### Search over biaxial strain in the (100) plane for a chosen maximum atomic spin moment of Fe4Co3Ni (I4/mmm)

This section searches for the biaxial strain in the (100) plane at which Fe4Co3Ni (I4/mmm) has a maximum atomic spin moment of 2.808 μB, within 0.004 μB. The runs use PBE in VASP 6.6.1. Results are available for -2.4, -1.2, 0, +1.2 and +2.4 %, and nowhere in between.

Starting at 0 % gives a value of 2.764 μB. Too low so far. A single point cannot tell which way the value moves, so another run is made at -2.4 %, giving 2.721 μB. Following a straight line through the last two points, the target should be reached near +2.5 %. At +2.4 %, the closest available setting, the result is 2.809 μB. With the target of 2.808 μB met within the tolerance, the search ends.